The maximum gap near the Fermi level of 15 point defects in crystals that contain lead is calculated one candidate at a time, with r2SCAN+rVV10 in the unnamed plane-wave code, until one reaches 2.405 eV within 0.100 eV.

The table gives the distance to the site's neighbours of every candidate from earlier calculations.

```
candidate,crystal structure,defect,mean distance to neighbours (Å)
PbSe,rock salt,3.7% Na,3.047
Zn3Pb5O8,P4mm,"Sb-doped, cell of 32 atoms",2.074
PbS,rock salt,"Ni-doped, cell of 32 atoms",2.924
SnPb3O6,R-3,16.7% In,2.174
SnPb2I6,P-3m1,"Te-doped, cell of 36 atoms",3.100
Ti3Pb2O8,C2/m,"Sb-doped, cell of 26 atoms",1.994
CaHf2PbO6,Imm2,"Sr-doped, cell of 40 atoms",2.550
MgPbTeSe,R3m,"Al-doped, cell of 28 atoms",2.938
Al2PbO4,Ama2,"Si-doped, cell of 42 atoms",1.628
Pb3SeS2,I4/mmm,"Bi-doped, cell of 30 atoms",3.106
Mg3Pb4Se4S3,R3m,"Cl-doped, cell of 42 atoms",2.999
Pb4SeS3,Cmmm,"12.5% Al, +1.5% biaxial strain in the (001) plane",2.774
PbSbS2Br,C2/m,"Cl-doped, cell of 30 atoms",2.965
Si3PbC4,P3m1,"Ta-doped, cell of 32 atoms",2.053
CaMo2PbO8,I-4,"V-doped, cell of 24 atoms",1.729
```

Earlier results for point defects in crystals that contain lead show that a larger distance to the site's neighbours mostly goes with a smaller maximum gap near the Fermi level. This guides the choice of candidates.

1. For Ni-doped PbS, the first candidate, the maximum gap near the Fermi level is 0.322 eV.
2. The value lies below the target, so Sb-doped Ti3Pb2O8 is chosen for its smaller distance to the site's neighbours, 1.994 Å. It yields 1.746 eV.
3. The result lies below the target, so V-doped CaMo2PbO8 is tried next, as its distance to the site's neighbours is smaller (1.729 Å). It gives 2.342 eV.

This meets the target within the tolerance, so the search ends here with this crystal.